Target: a band gap of 4.4 eV, within 0.2 eV, among 10 crystals of three elements. Candidates are computed one by one using HSE06 in VASP. All crystal structures had been relaxed with PBEsol before these calculations. Known values of the mean atomic mass for the candidates:

| candidate | mean atomic mass (u) |
|---|---|
| ZnCd3S4 (P-43m) | 66.36 |
| K5AgTe3 (P-62m) | 76.24 |
| NbTlO4 (Cmmm) | 60.21 |
| Ge2Sb2Te5 (Cm) | 114.09 |
| TaNbO5 (Cm) | 50.55 |
| VGaS4 (Cmcm) | 41.48 |
| ZrSnO4 (C2) | 45.66 |
| Gd3InN (Pm-3m) | 120.12 |
| BaMg2O3 (Immm) | 38.99 |
| Si7GeSn4 (Cm) | 62.01 |

Earlier results for crystals of three elements show that those with a higher mean atomic mass mostly have a smaller band gap, which guides the choice.

The search begins with BaMg2O3, at 4.7 eV.

Since the value is too high, we pick ZrSnO4 with its higher mean atomic mass (45.66 u) and obtain 4.3 eV.

This lies close enough to the target of 4.4 eV, which makes this crystal the answer.